To find which of 10 crystals of space group R-3m reaches a volume per atom of 8.21 Å³ within 0.40 Å³, the candidates are calculated one by one with PBE in VASP. The following table gives the known mean atomic mass of every candidate.

| candidate | mean atomic mass (u) |
|---|---|
| Er2V17B3 | 56 |
| Sm2Co2Ru15 | 102 |
| Zr2TiZn | 74 |
| Pb6As3P | 150 |
| Tb2Ga2Fe15C3 | 61 |
| FeAg | 82 |
| Fe4Pd3 | 78 |
| EuAgO2 | 73 |
| VFeN2 | 34 |
| NaYbS2 | 65 |

The choice of the next candidate draws on earlier results for crystals of space group R-3m: there, a higher mean atomic mass mostly accompanies a larger volume per atom.

1. Starting with Tb2Ga2Fe15C3, the calculation gives 12.40 Å³.
2. To bring the value down, the next candidate is VFeN2, whose mean atomic mass is lower at 34 u. The result is 8.31 Å³.

Since the result is close enough to the target of 8.21 Å³, this is the crystal sought, found after two runs.